# Screening of crystals that contain indium for volume per atom

This memo describes a search among 10 crystals that contain indium for one with a volume per atom of 14.447 Å³, within 0.700 Å³. Candidates are calculated one by one with PBEsol in the unnamed plane-wave code.

The mean atomic masses of the candidates are known beforehand and are tabulated below.

```
candidate    structure  mean atomic mass (u)
InAuN2            R-3m                 84.95
AlInIr4B4         C2/m                 95.39
ScIn4SbAs5N       P3m1                 84.55
La2InNiSb4       P-4m2                117.30
InCu4Sn          F-43m                 81.29
In2AuSb3            Cm                131.98
AlIn2SbAs2        P3m1                 88.04
Ti3InN           Pm-3m                 54.49
InNi6Sn          P-6m2                 73.21
In5Sb3P2           R3m                100.13
```

Among crystals that contain indium, a higher mean atomic mass has in earlier results mostly gone with a larger volume per atom. The choice of candidates is guided accordingly. The search begins with ScIn4SbAs5N. Its volume per atom is calculated as 26.839 Å³. Since the result exceeds the target, the next candidate should have a lower mean atomic mass. This is Ti3InN (54.49 u), which gives 14.290 Å³. This is the crystal that was sought, and the search ends.